### Locating the biaxial strain in the (001) plane at which AlGa2N3 (I-4m2) attains a target phonon-limited electron mobility at 300 K in the strained plane

The target is a phonon-limited electron mobility at 300 K in the strained plane of 1258 cm²/(V s) ± 5 cm²/(V s) for AlGa2N3 (I-4m2). The biaxial strain in the (001) plane is varied and each setting is evaluated with PBEsol in Quantum ESPRESSO. Mobilities combine HSE06 bands (VASP) with GGA electron–phonon couplings (Quantum ESPRESSO). Calculations are available only at the following settings: -1, -0.5, 0, +0.5 and +1 %.

Starting at 0 %, the calculation returns 1208 cm²/(V s). Since the value is too low and its dependence on the setting is unknown, a second point at -0.5 % is calculated: 1188 cm²/(V s). From a straight line through the last two runs, the target lies at about +1.25 %. The run at +1 %, the closest available setting, gives 1261 cm²/(V s). This lies within the tolerance, and the search ends.